**Determination of the biaxial strain in the (001) plane at which YSc6InN8 (Pmm2) attains a specified mean nearest-neighbour distance**

At which biaxial strain in the (001) plane does the mean nearest-neighbour distance of YSc6InN8 (Pmm2) come to 2.2584 Å, to within 0.0020 Å? This is answered here by MACE-MPA-0 calculations using MACE 0.3.16. Only the settings -0.75, 0, +0.75 and +1.5 % can be used for runs.

A first calculation is made at +1.5 %, with the result 2.2708 Å. So far the value is too high. It is known that stretching a crystal usually moves its atoms apart, and the search is therefore moved to 0 %, where 2.2544 Å results. The target lies between the results at 0 % and +1.5 %, so +0.75 % is tried next. It gives 2.2628 Å. A setting that meets the tolerance is not found. The target, 2.2584 Å, is bracketed by the results for the neighbouring settings 0 % and +0.75 %. The closer of these is 0 %, which gives 2.2544 Å. An estimate of about +0.36 % for the setting that would reach the target is obtained by linear interpolation.

In the table below, each run is given in the order in which it was performed.

```json
[
  {"strain (%)": 1.5, "mean nearest-neighbour distance (Å)": 2.2708},
  {"strain (%)": 0, "mean nearest-neighbour distance (Å)": 2.2544},
  {"strain (%)": 0.75, "mean nearest-neighbour distance (Å)": 2.2628}
]
```